For 13 crystals that contain gallium, the effective hole mass is calculated with PBEsol+D3 in SIESTA 5.4.2, candidate by candidate, until one reaches 0.122 mₑ within 0.020 mₑ. These calculations start from structures relaxed with another method, PBEsol.

Values of the minimum direct gap, known from earlier calculations, are available for every candidate:

| candidate | minimum direct gap (eV) |
|---|---|
| Ga2CdSe4 (I-4) | 1.49 |
| GaAlN2 (P3m1) | 2.94 |
| AlGa5As4P2 (R3) | 0.91 |
| AlGaInAs3 (Cm) | 0.67 |
| AlGa2N3 (I-4m2) | 2.49 |
| LiGa2AgS4 (I-42m) | 1.58 |
| Al3Ga2Sb4As (R3m) | 0.33 |
| AlGa2As2P (P3m1) | 1.16 |
| Ga5InN6 (R3) | 1.43 |
| Al2GaAsP2 (Cm) | 1.60 |
| Al2GaP2N (Cm) | 0.36 |
| Ga5InP6 (R3) | 1.23 |
| Al3Ga2InP6 (Cm) | 1.61 |

In crystals that contain gallium, the effective hole mass is mostly larger when the minimum direct gap is larger, as earlier results show. The search uses this trend to pick candidates. First calculated is Ga5InP6. Its effective hole mass comes out as 0.242 mₑ. Too high. The next candidate, AlGa5As4P2, has a smaller minimum direct gap of 0.91 eV and gives 0.184 mₑ. Drawing a straight line through the last two results places the target near a minimum direct gap of 0.57 eV. Next is AlGaInAs3 (0.67 eV), which gives 0.111 mₑ. The result is close enough to the target, and the search stops at this crystal.